This page follows a search among 12 crystals of space group R-3m that contain nitrogen for a density of 9.853 g/cm³, within 0.200 g/cm³. Each candidate gets its own LAK calculation in VASP.

The known mean atomic mass of every candidate appears in the following table.

```
candidate   mean atomic mass (u)
ZrTiN2                        42
Zr2Hf2CN3                     74
Sc2Al2InN5                    33
In3BN4                        51
Ta2Nb3N5                      71
Sc2Hf2InN5                    63
Zr4C3N                        52
Hf5C2N3                       96
GaIn3N4                       59
Hf2Ti2VN5                     57
MgGeN2                        31
ZrTi6N7                       34
```

Earlier results for crystals of space group R-3m that contain nitrogen show that those with a higher mean atomic mass mostly have a higher density. We use this to guide the choice.

We begin with Sc2Hf2InN5 and obtain a density of 7.861 g/cm³.

We need a higher result, so we take Zr2Hf2CN3, with a higher mean atomic mass of 74 u. The calculation gives 9.986 g/cm³.

The search therefore ends with this crystal as the one we are looking for.